The mean nearest-neighbour distance of HfNbS4 (single layer) is to be brought to 2.4645 Å (tolerance 0.0010 Å) by varying the biaxial strain in its plane. Each run uses PBEsol in VASP. Settings that can be run are limited to -2, -1, 0, +1 and +2 %.

At 0 % the first run gives 2.4776 Å.

With the value too high, -2 % is taken next, since stretching a crystal usually moves its atoms apart. Obtained: 2.4652 Å. The target was 2.4645 Å, and this result is within tolerance. Done.